Which share of Zr replaced by Ti brings the lattice parameter c of ZrN (rock salt) to 4.54 Å, give or take 0.02 Å? The answer comes from PET-OMAD-S calculations in UPET 0.3.1. The data set covers 0, 33.3, 66.7 and 100 % and no intermediate settings.

At 100 %, the starting run gives 4.20 Å. A first run at the edge of the range gave a value that was too low. Because settings remain on one side only, 66.7 % is tried next. It gives 4.35 Å. A linear estimate from the previous two runs gives about 25 %. Next comes 33.3 %, the nearest available setting, with 4.46 Å. A straight line through the last two runs reaches the target at about 9 %. The nearest available setting is 0 %, which gives 4.55 Å. This is within the tolerance, so the search ends here.